The task was to find the share of Ni replaced by Pt that brought the maximum atomic spin moment of Ni (fcc) to 0.805 μB, within 0.010 μB. Calculations were done with r2SCAN in VASP. The structures had been relaxed beforehand with PBEsol. The available runs covered 0, 25, 50 and 75 % and no other settings.

We started at 50 %, which gave 0.874 μB. As the value was too high and the direction unclear, we made a second run at 25 %. The result was 0.804 μB. That result lay close enough to the target of 0.805 μB, so no further runs were made. Interpolated between the runs, 0.805 μB itself corresponded to about 25.4 %.